### Mean nearest-neighbour distance of HfCo6Ge6 (P6/mmm) versus biaxial strain in the (0001) plane: search for a target value

We search for the biaxial strain in the (0001) plane that brings the mean nearest-neighbour distance of HfCo6Ge6 (P6/mmm) to 2.4301 Å, within 0.0006 Å, using PBEsol calculations in VASP 6.6.1. Runs can be made at -2.4, -1.2, 0, +1.2 and +2.4 % and at no other settings.

The first run, at +2.4 %, gives 2.4176 Å.

With the value of the first run too low at the extreme setting, the search can proceed in one direction only. It continues with +1.2 %, giving 2.4206 Å.

A straight line through the last two runs reaches the target at about −2.6 %. The nearest available setting, −2.4 %, gives 2.4299 Å.

This lies within the tolerance, and the search is complete.